To find out at which strain along [111] under uniaxial stress the Fermi velocity of Zn2CuAu (Heusler) equals 13.549 ×10⁵ m/s to within 0.009 ×10⁵ m/s, a series of PBEsol+D3(BJ) calculations was run in GPAW. The crystal structures used here had already been relaxed with PBE before these calculations were carried out. Only the settings -2, -1, 0, +1 and +2 % were available for the runs.

Starting at 0 %, the calculation returns 13.612 ×10⁵ m/s. This value is higher than the target, and to find out which way to go a second run was made at +2 %, which gives 13.475 ×10⁵ m/s. Drawing a straight line through the last two results, the target would be reached at about +0.9 %. The closest setting available is +1 %, and it gives 13.546 ×10⁵ m/s. As this falls within the allowed deviation from 13.549 ×10⁵ m/s, the search stopped here, having taken three runs in total.